The task: find the strain along [111] under uniaxial stress at which CaSe (rock salt) has a mean nearest-neighbour distance of 2.981 Å, give or take 0.001 Å. Each trial is a PET-MAD-S 1.6 calculation run in UPET. For this exercise, a calculation can be done at -1.2, 0, +1.2 and +2.4 %, but not in between or beyond these values.

Our first try is at +2.4 %, and it comes out at 2.983 Å.

With the result too high, we use a piece of physics: stretching a crystal usually moves its atoms apart. That puts the next setting at +1.2 %, and the calculation gives 2.977 Å. Neither +1.2 % nor +2.4 % gives a result within the tolerance, although the target of 2.981 Å lies between them and they are neighbouring settings. The nearer one is +2.4 %, at 2.983 Å. If we join the two results with a straight line, the target is reached at about +2.0 %.